### SiC (R3m): matching a target transverse strain by varying the strain along [1-100] under uniaxial stress

The question was at which strain along [1-100] under uniaxial stress the transverse strain of SiC (R3m) reached -0.100 %, within 0.020 %. We answered it with non-SCC DFTB calculations in DFTB+. Runs were possible only at -1.5, -0.75, +0.75 and +1.5 %.

The first run was at -1.5 %. It gave 0.211 %. A crystal that is stretched in one direction usually shrinks across it. The value so far was too high, so this fixed the side to search. We ran +0.75 % and obtained -0.089 %. With -0.089 % at +0.75 %, the target was met. In total we made two runs.